## Locating the biaxial strain in the (001) plane at which MnFeNi5Pt (Pmm2) reaches a target maximum atomic spin moment

The question is which biaxial strain in the (001) plane brings the maximum atomic spin moment of MnFeNi5Pt (Pmm2) to 3.42 μB, within 0.01 μB. Calculations with PBE in VASP 6.6.1 answer it. The available settings are limited to -3, -2, -1 and 0 %.

First run, at 0 %: 3.45 μB.

Run one sat at the edge of the available settings and came out too high. With one side left to search, -1 % is next. Result: 3.42 μB.

This is within tolerance. The search ends.